The target is a band gap of 1.96 eV for SiC (zinc blende), to within 0.01 eV. The setting varied is thickness of a hydrogen-capped film with (110) faces, and each run uses LDA in VASP. Of all possible settings, only 4.6, 6.1, 7.7 and 9.2 Å are covered by calculations.

The search begins at 6.1 Å, with a result of 2.36 eV.

Too high, and with only one point the trend is unknown. A run at 9.2 Å gives 1.94 eV.

The runs at 6.1 Å and 9.2 Å enclose the target. The next one, at 7.7 Å, returns 1.96 eV.

With that, the result lies within the tolerance, and the search stops after three runs.

The runs described above are listed below in the order in which they were made.

```
thickness (Å)  band gap (eV)
6.1                     2.36
9.2                     1.94
7.7                     1.96
```